The pressure at which the lattice parameter a of TiWO5 (Pm) equals 6.087 Å within 0.004 Å is sought. Calculations are carried out with PBEsol in Quantum ESPRESSO 7.5. Only the settings 0, 2.5, 5 and 7.5 GPa are available for runs.

At 5 GPa, a value of 6.077 Å is obtained in the first run. The value obtained so far is too low. Since pressure usually shortens the lattice parameters, the next run is made with 2.5 GPa, which gives 6.099 Å. Neither 2.5 GPa nor 5 GPa gives a result within the tolerance, although the target of 6.087 Å lies between their results and no setting exists between them. The nearest result is 6.077 Å, obtained for 5 GPa. By straight-line interpolation, the target would be reached at about 3.9 GPa.